The question is which biaxial strain in the (0001) plane gives Al2CuAg (P-6m2) a Fermi velocity of 8.729 ×10⁵ m/s, within a tolerance of 0.008 ×10⁵ m/s. Each step is a calculation with PBEsol, carried out in the unnamed code. Because runs can only be performed at -1.5, -1, -0.5 and 0 %, the question comes down to choosing among these settings.

The first run, at 0 %, gives 8.489 ×10⁵ m/s. Since the opening run was already at an extreme setting and fell short, the search could only move in one direction from there. It turned next to -0.5 %, which yields 8.622 ×10⁵ m/s. Fitting a straight line to the last two points puts the target near -0.90 %. At -1 %, the nearest setting available, the result is 8.713 ×10⁵ m/s. Heading the right way but not yet far enough, the search pushes on to -1.5 %, where the result is 8.751 ×10⁵ m/s. The search closes without a match. The target of 8.729 ×10⁵ m/s lies between the results for -1.5 % and -1 %, two adjacent settings, but both miss by more than the tolerance allows. Of the pair, -1 % comes nearest with 8.713 ×10⁵ m/s. Interpolating linearly between them puts the target at about -1.21 %.